We search 9 crystals of space group Cmc2_1 for an effective electron mass of 0.21 mₑ, within 0.03 mₑ, calculating one candidate at a time with r2SCAN in VASP 6.6.1. Previous calculations supply the minimum direct gap for all candidates, which the table shows.

<table>
<tr><th>candidate</th><th>minimum direct gap (eV)</th></tr>
<tr><td>Zn2CdTe3</td><td>1.576</td></tr>
<tr><td>BaSrHgP2</td><td>0.688</td></tr>
<tr><td>Ga4CO4</td><td>3.195</td></tr>
<tr><td>AlB2N3</td><td>5.232</td></tr>
<tr><td>Ge3N2O3</td><td>1.950</td></tr>
<tr><td>Cd3Se2S</td><td>1.256</td></tr>
<tr><td>MgZnCdO3</td><td>1.446</td></tr>
<tr><td>RbKS3</td><td>1.746</td></tr>
<tr><td>Mg2PbSe2S</td><td>2.779</td></tr>
</table>

Earlier results for crystals of space group Cmc2_1 show that those with a larger minimum direct gap mostly have a larger effective electron mass. We use this to guide the choice.

We begin the search with Mg2PbSe2S and obtain 0.95 mₑ.

The value is too high. Next comes BaSrHgP2, whose minimum direct gap of 0.688 eV is smaller, and it gives 0.19 mₑ.

So this is the crystal we want. The search takes two runs in total.